Among 11 films that contain oxygen, one with an ionisation energy of 8.1 eV within 0.2 eV is sought. PBEsol calculations in VASP treat one candidate at a time. The table lists the mean nearest-neighbour distance of every candidate, taken from earlier calculations.

| candidate | crystal structure | film | mean nearest-neighbour distance (Å) |
|---|---|---|---|
| SiO2(110) | I-42d | 8.8 Å | 1.59 |
| Sc2O3(0001) | R-3c | 9.4 Å | 2.02 |
| GaPO4(100) | I-4 | 9.9 Å | 1.59 |
| Y2O3(001) | P-42_1c | 8.8 Å | 2.09 |
| NaAgO(110) | I4/mmm | 6.6 Å | 2.13 |
| Al3GaO6(0001) | – | 9 Å, Ga at the surface | 1.82 |
| LaGaO3(001) | Pnma | 11.0 Å | 2.03 |
| MgZn2CdO4(010) | Cm | 5.0 Å | 1.93 |
| LiMoO2(11-20) | R-3m | 5.5 Å | 1.96 |
| ZrHfSeO3(010) | – | 10 Å, Se at the surface | 2.20 |
| CsClO3(11-20) | R3m | 6.3 Å | 1.81 |

The candidates are films that contain oxygen. Earlier results for films that contain oxygen indicate that a larger mean nearest-neighbour distance mostly comes with a lower ionisation energy, and this guides which candidate is tried.

The search begins with Al3GaO6(0001), whose ionisation energy comes out at 6.4 eV.

Too low: the search moves to a smaller mean nearest-neighbour distance, choosing SiO2(110) (1.59 Å). The result is 8.2 eV.

The value lies within the tolerance, so this crystal is the answer to the search.